12 crystals of space group Pm-3m that contain oxygen are candidates. Goal: transverse speed of sound 2.9 km/s within 0.1 km/s. The transverse speed of sound of each is computed in turn with PBEsol in VASP. Volume per atom from earlier calculations, by candidate:

```
candidate  volume per atom (Å³)
TaO                       12.29
Sr3MgO4                   15.50
MgFe3O4                    9.56
K3IO                      29.25
Mg3ZnO4                    9.45
Sc3InO                    17.00
ZnCd3O4                   12.36
Y3MgO                     21.81
Sr4TeO3                   23.22
MgCd3O4                   12.38
VO                         9.72
NbO                       12.25
```

For crystals of space group Pm-3m that contain oxygen, earlier results indicate that transverse speeds of sound mostly fall as volumes per atom rise. Candidates are chosen accordingly.

Starting with Y3MgO, the calculation gives 3.3 km/s. A candidate with a larger volume per atom should bring the value down. The next one is Sr4TeO3, whose volume per atom is 23.22 Å³, and it gives 2.9 km/s. Sr4TeO3 meets the target of 2.9 km/s with 2.9 km/s, after two runs.